Finding a target volume per atom among crystals of three elements

The goal is a volume per atom of 34.0 Å³, with a tolerance of 0.9 Å³. We go through 13 crystals of three elements one at a time and calculate the volume per atom with LAK in VASP 6.6.1.

For all candidates, the mean atomic mass is available beforehand, as listed below.

| candidate | structure | mean atomic mass (u) |
|---|---|---|
| NbAlFe2 | Heusler | 57.9 |
| In5Sb3As2 | I-4m2 | 108.9 |
| Li2AuSn | F-43m | 82.4 |
| BiPSe4 | Cmcm | 92.6 |
| LuTaO4 | P2/c | 70.0 |
| ZrTiO4 | P2_1/c | 33.8 |
| ZnSnN2 | Pmn2_1 | 53.0 |
| TiAl4Ni15 | P4/mmm | 51.8 |
| Ce2HfO6 | P-3m1 | 61.6 |
| GeSn2C | P-4m2 | 80.5 |
| LiNbO3 | cubic perovskite | 29.6 |
| Nb2CN | P-3m1 | 53.0 |
| Al2RuOs | P4/mmm | 86.3 |

Earlier results for crystals of three elements show that those with a higher mean atomic mass mostly have a larger volume per atom. This guides the choice of the next candidate.

A calculation on LuTaO4 opens the search and returns 12.2 Å³.

This is too low, so the next candidate has a higher mean atomic mass: In5Sb3As2, at 108.9 u. It gives 34.4 Å³.

This crystal matches the target of 34.0 Å³, so no further candidate is needed.